Search among point defects in crystals that contain silicon for a set substitution energy

Which of these 11 point defects in crystals that contain silicon has a substitution energy of 0.6 eV, within 0.1 eV? We calculate the substitution energy one candidate at a time, using r2SCAN in the unnamed plane-wave code.

The candidates and their change in volume per atom, as found in earlier calculations, are as follows.

```json
[
  {"candidate": "ZrSi2", "crystal structure": "Fddd", "defect": "Ge-doped, cell of 36 atoms", "change in volume (%)": 0.4},
  {"candidate": "Co3NiSi4", "crystal structure": "R3", "defect": "Cu-doped, cell of 32 atoms", "change in volume (%)": 0.6},
  {"candidate": "Cu2HgSiTe4", "crystal structure": "I-42m", "defect": "Bi-doped, cell of 32 atoms", "change in volume (%)": 0.5},
  {"candidate": "Ta2SiGe", "crystal structure": "Imm2", "defect": "Ga-doped, cell of 32 atoms", "change in volume (%)": 0.2},
  {"candidate": "GaCuSiSe4", "crystal structure": "I-4", "defect": "Zn-doped, cell of 35 atoms", "change in volume (%)": 0.1},
  {"candidate": "Zn2SiSnO6", "crystal structure": "R3", "defect": "In-doped, cell of 40 atoms", "change in volume (%)": 3.0},
  {"candidate": "MgCu2SiS4", "crystal structure": "Pmn2_1", "defect": "In-doped, cell of 32 atoms", "change in volume (%)": 2.9},
  {"candidate": "Si5Sn3", "crystal structure": "R3m", "defect": "In-doped, cell of 32 atoms", "change in volume (%)": -0.1},
  {"candidate": "LaSi2", "crystal structure": "I4_1/amd", "defect": "Ga-doped, cell of 30 atoms", "change in volume (%)": 0.3},
  {"candidate": "Ti2NiPtSi2", "crystal structure": "Pmn2_1", "defect": "Pd-doped, cell of 24 atoms", "change in volume (%)": -0.1},
  {"candidate": "HfSiN2O", "crystal structure": "P2_1", "defect": "In-doped, cell of 30 atoms", "change in volume (%)": 4.2}
]
```

Earlier results for point defects in crystals that contain silicon show that a larger change in volume per atom mostly goes with a higher substitution energy. This guides the choice.

Start: Cu-doped Co3NiSi4, with a substitution energy of 1.5 eV. Too high, so we look for a smaller change in volume per atom. In-doped Si5Sn3 has −0.1 %. It gives 0.4 eV. The value falls short. A crystal with a larger change in volume per atom should help. Zn-doped GaCuSiSe4, at 0.1 %, gives 0.6 eV. This is the crystal in question, and the search is done.